The search here runs through 8 crystals of three elements, looking for a maximum atomic spin moment of 0.75 μB within 0.03 μB. Each candidate is calculated in turn with WC, using SIESTA. The structures themselves come from an earlier relaxation with PBE+D3(BJ).

Each candidate's density of states near the Fermi level has been calculated before, and the values are listed below.

\begin{tabular}{lrr}
\hline
candidate & structure & DOS within 0.2 eV of the Fermi level (states/eV per atom) \\
\hline
VWS4 & P-6m2 & 0.380 \\
CoNiO4 & R-3m & 0.400 \\
VPtTe4 & P2/m & 0.636 \\
VPtS4 & P2/m & 0.431 \\
HfVS4 & P-6m2 & 0.337 \\
VPtSe4 & P2/m & 0.529 \\
VSnS4 & P-6m2 & 0.503 \\
VMoS4 & P-6m2 & 0.391 \\
\hline
\end{tabular}

Guided by earlier results for crystals of three elements, the search relies on the finding that those with a higher density of states near the Fermi level mostly show a larger maximum atomic spin moment.

First up is VPtSe4, with a result of 1.40 μB. Too high, then. Next is VMoS4, whose density of states near the Fermi level of 0.391 states/eV per atom is lower, and it yields 0.54 μB. By a linear estimate from the last two results, the target lies near a density of states near the Fermi level of 0.425 states/eV per atom. The closest remaining candidate is VPtS4, at 0.431 states/eV per atom, which yields 1.16 μB. A linear estimate aims at a density of states near the Fermi level of about 0.405 states/eV per atom, and CoNiO4, at 0.400 states/eV per atom, is the nearest candidate remaining. It gives 0.74 μB. That matches the target of 0.75 μB, so this crystal is the one sought.